Finding the pressure that gives AuTe2Cl (Cmcm) a chosen density

The question now is at which pressure the density of AuTe2Cl (Cmcm) reaches 7.494 g/cm³, to within 0.020 g/cm³. I answer it with PET-OMat-S calculations in UPET 0.3.1. The runs I have available cover 0, 0.5, 1, 1.5 and 2 GPa and nothing in between.

I begin at 0 GPa, which gives 7.140 g/cm³.

I have a value that is too low. Because pressure raises the density, the next setting to try is 1 GPa, and it yields 7.393 g/cm³.

A linear estimate based on the last two runs points to about 1.40 GPa. At 1.5 GPa, the nearest available setting, the result is 7.503 g/cm³.

That is within the tolerance, so I stop here.